CaSi2 (R-3m): maximum zone-centre phonon frequency without LO shift against biaxial strain in the (0001) plane

Question: at which biaxial strain in the (0001) plane does the maximum zone-centre phonon frequency without LO shift of CaSi2 (R-3m) reach 400.22 cm⁻¹, within 3.00 cm⁻¹? We answer this with PBE calculations in SIESTA 5.4.2. Runs can be done at -2.4, -1.2, 0, +1.2 and +2.4 % and nowhere else. Any answer has to come from one of these settings.

We start at 0 %. The result is 414.60 cm⁻¹. Too high so far. We do not yet know which way to move, so we test +2.4 %. This gives 380.06 cm⁻¹.

A straight line through the last two points hits the target near +1.0 %. Running at +1.2 %, the closest setting, gives 400.39 cm⁻¹. This value is close enough to the target of 400.22 cm⁻¹. The search took three runs.